Search over thickness of a film with (0001) faces for a set electron affinity in LiNbO3 (R-3)

The aim is to find the thickness of a film with (0001) faces at which the electron affinity of LiNbO3 (R-3) reaches 2.750 eV, to within 0.009 eV. Calculations with vdW-DF in SIESTA are used for this. Each structure had first been relaxed with LDA. Runs can be performed only at 4.6, 9.2, 13.9 and 18.5 Å.

First run: 2.591 eV at 4.6 Å. Too low at the first, end-of-range setting. That leaves settings on one side only. The next, 13.9 Å, gives 2.778 eV. With the target bracketed by 4.6 Å and 13.9 Å, the next run is at 9.2 Å, which gives 2.755 eV. That is close enough to 2.750 eV, and the search finishes here.

The table below gives every run, in chronological order.

| thickness (Å) | electron affinity (eV) |
|---|---|
| 4.6 | 2.591 |
| 13.9 | 2.778 |
| 9.2 | 2.755 |